**Finding the right band gap among crystals that contain aluminium**

We have 8 crystals that contain aluminium to choose from. We want one with a band gap of 1.86 eV, give or take 0.10 eV. Each candidate is calculated in turn with rSCAN in VASP. Before these calculations, the structures had been relaxed with HSE06. The mean atomic mass is already known for every candidate. Here it is:

```
candidate       structure  mean atomic mass (u)
AlGa2Cd3Sb3Te3         Cm                   104
AlCdSbTe              R3m                    97
LuYAl2O6           P4/mmm                    41
Al2Ag2TeSe3            C2                    79
ZnAl4As4Se            R3m                    55
LuAl2BiO6          P4/mmm                    53
Al2GaCd3Sb3Te3         Cm                   101
LaLuAl2O6          P4/mmm                    46
```

Among crystals that contain aluminium, a higher mean atomic mass mostly goes with a smaller band gap, according to earlier results. That helps us pick the next candidate. The first candidate is LuAl2BiO6. Its band gap comes out as 3.40 eV. This is too high, so we go to a crystal with a higher mean atomic mass. That is Al2Ag2TeSe3, with 79 u. Its result is 1.64 eV. The result is too low. We move to a lower mean atomic mass and take ZnAl4As4Se (55 u). It gives 1.81 eV. The search is over after three runs: this crystal is the one we were looking for.